We search 11 crystals of space group Pmm2 that contain selenium for one whose lattice parameter c equals 6.15 Å within 0.02 Å. Each candidate requires a calculation with r2SCAN+D3(BJ), carried out in GPAW 26.7.0.

The candidates and their known mean atomic mass are as follows.

| candidate | mean atomic mass (u) |
|---|---|
| ZnBe2CdTeSe3 | 70 |
| NbMo3Se8 | 84 |
| TiW2MoSe8 | 95 |
| NbW2MoSe8 | 99 |
| NbW3Se8 | 106 |
| Zn2Be2TeSe3 | 64 |
| MgHgTeSe | 108 |
| ZnBeTeSe | 70 |
| Be2Cd2TeSe3 | 76 |
| CdHgTeSe | 130 |
| NbWMo2Se8 | 92 |

Among crystals of space group Pmm2 that contain selenium, a higher mean atomic mass has mostly been found together with a larger lattice parameter c in earlier results. The search makes use of this. For Be2Cd2TeSe3, taken first, the result is 5.92 Å. This is too low, so a crystal with a higher mean atomic mass is chosen next: TiW2MoSe8, with a mean atomic mass of 95 u. It gives 5.81 Å. The calculation for TiW2MoSe8 does not follow the rule of thumb, since it moved away from the target. The mean atomic mass alone is therefore not decisive, and the search continues. Since the value lies below the target, CdHgTeSe follows, with its higher mean atomic mass of 130 u. It yields 6.29 Å. The value is above the target, which points to a lower mean atomic mass. Accordingly, MgHgTeSe (mean atomic mass 108 u) is calculated and gives 6.15 Å. This crystal is therefore the one that was sought, and the search ends here.